Among 12 crystals with the Heusler structure that contain lead, we seek one whose density of states near the Fermi level is 0.521 states/eV per atom, to within 0.030 states/eV per atom. Each candidate is calculated in turn with PBEsol, using GPAW 26.7.0.

The table below gives the mean atomic mass of every candidate, which is known beforehand.

| candidate | mean atomic mass (u) |
|---|---|
| NiCu2Pb | 98.2 |
| Ni2RuPb | 106.4 |
| Li2MgPb | 61.3 |
| Li2CdPb | 83.4 |
| Fe2RuPb | 105.0 |
| MnCo2Pb | 95.0 |
| Ni2AuPb | 130.4 |
| LiRuPb2 | 130.6 |
| NaLi2Pb | 61.0 |
| Li2InPb | 84.0 |
| VCo2Pb | 94.0 |
| ZnNi2Pb | 97.5 |

Since earlier results for crystals with the Heusler structure that contain lead show that a higher mean atomic mass mostly accompanies a higher density of states near the Fermi level, we let the mean atomic mass guide the choice.

For Li2MgPb, the first candidate, the density of states near the Fermi level is found to be 0.245 states/eV per atom.

Since the value is too low, the next candidate should have a higher mean atomic mass. We choose Li2CdPb (83.4 u), which gives 0.323 states/eV per atom.

As the result is too low, we proceed to MnCo2Pb, whose mean atomic mass of 95.0 u is higher. The calculation gives 0.378 states/eV per atom.

Assuming a straight-line relation between the last two results, we arrive at a mean atomic mass of about 125.2 u. Taking Ni2AuPb, at 130.4 u the nearest remaining, we find 0.611 states/eV per atom.

The value lies above the target, which points to a crystal with a lower mean atomic mass. For Ni2RuPb, with 106.4 u, the result is 1.377 states/eV per atom.

The result for Ni2RuPb has moved away from the target, contrary to the rule of thumb. Evidently the mean atomic mass is not all that determines the outcome. The search continues. As the result is too high, we proceed to ZnNi2Pb, whose mean atomic mass of 97.5 u is lower. The calculation gives 0.537 states/eV per atom.

This crystal is therefore the one sought, and the search ends here.